### Target electronic permittivity for GeO2 (P3_221): search over biaxial strain in the (0001) plane

Calculations with PBE in VASP 6.6.1 are used to determine the biaxial strain in the (0001) plane at which the electronic permittivity of GeO2 (P3_221) equals 3.10, within 0.01. Calculations are available only at the following settings: -1.2, 0, +1.2 and +2.4 %.

At 0 %, the first run yields 3.13. The result exceeds the target. To establish the direction, a second run is made at +2.4 %. It gives 3.07. From a straight line through the two latest runs, the target lies at about +1.2 %. The nearest setting available is +1.2 %. It gives 3.10. The result agrees with the target of 3.10 within the tolerance, so no further runs were made.